Among 16 crystals of three elements, a crystal with a density of 7.8 g/cm³ is sought, with a tolerance of 0.2 g/cm³. Each candidate is calculated in turn, using PBEsol in VASP.

The following table lists the mean atomic mass, which is known for every candidate.

\begin{tabular}{lrr}
\hline
candidate & structure & mean atomic mass (u) \\
\hline
SmRuSi & P4/nmm & 93.2 \\
FeCoNi2 & P4mm & 58.0 \\
Ca2FeH6 & Fm-3m & 15.8 \\
Mn2GaRh & P4/mmm & 70.6 \\
Rb2PtS2 & Immm & 86.0 \\
MgZn5O6 & P31m & 37.3 \\
LiGaO2 & P6\_3/mmc & 27.2 \\
AlBAs2 & Pmn2\_1 & 46.9 \\
TiPd4Ge & P-6m2 & 91.0 \\
Zr5HfN6 & C2/m & 59.9 \\
HfGe2N4 & R3m & 54.3 \\
CaZn2N2 & P-3m1 & 39.8 \\
B4Sb3As & I-42m & 60.4 \\
NbWSi4 & P2\_1/m & 64.8 \\
InPd2Bi & Pmn2\_1 & 134.2 \\
Al2CuSe4 & spinel & 61.9 \\
\hline
\end{tabular}

The choice of candidates rests on earlier results for crystals of three elements. In these, the density is mostly higher where the mean atomic mass is higher. The first calculation is for MgZn5O6. It yields a density of 5.2 g/cm³. Since the result is too low, Mn2GaRh is chosen next for its higher mean atomic mass of 70.6 u. It yields 8.7 g/cm³. A straight line through the last two results puts the target at a mean atomic mass of about 62.0 u. Of the crystals left, Al2CuSe4 comes nearest (61.9 u) and gives 5.1 g/cm³. A straight line through the last two points indicates a mean atomic mass of about 68.4 u, and NbWSi4, whose mean atomic mass of 64.8 u is the nearest among the rest, returns 7.8 g/cm³. This crystal is therefore the one that was sought.